## The pressure that gives H10C15O2 (P-1) a chosen minimum direct gap

This entry records a search for the pressure at which H10C15O2 (P-1) attains a minimum direct gap of 3.394 eV to within 0.020 eV, using G0W0@r2SCAN in VASP. The geometries are taken from an earlier relaxation carried out with r2SCAN+D3(BJ). Calculations for this entry are available only at 0, 0.5, 1 and 2 GPa.

The opening run is made at 2 GPa and comes out at 3.226 eV. The opening run sat at the end of the available range and fell short of the target. Only one direction is left to try, so 0.5 GPa follows, with a result of 3.488 eV. A straight line through the last two runs reaches the target at about 1.04 GPa. The nearest available setting is 1 GPa, which gives 3.385 eV. This meets the target of 3.394 eV within the tolerance, and the search is complete.